# Search over biaxial strain in the (10-10) plane for a target volume per atom in Mg2Zn3O5 (R3m)

Goal: find the biaxial strain in the (10-10) plane at which the volume per atom of Mg2Zn3O5 (R3m) reaches 11.68 Å³, within 0.02 Å³. We run rigid-ion Morse calculations in LAMMPS. The setup allows runs at -3, -2, -1 and 0 % and at no other settings.

We start at 0 % and get 11.83 Å³.

The value so far is too high. Since stretching a crystal usually gives it more volume, the next run moves to -2 %, which gives 11.64 Å³.

Since the results at -2 % and 0 % bracket the target, we try -1 %, which lies in between, and get 11.74 Å³.

The search ends here without a setting that fits. Results for -2 % and -1 % lie on either side of 11.68 Å³, and neither is close enough. Of the two, -2 % is closest, giving 11.64 Å³. Interpolating linearly between them gives about -1.6 %.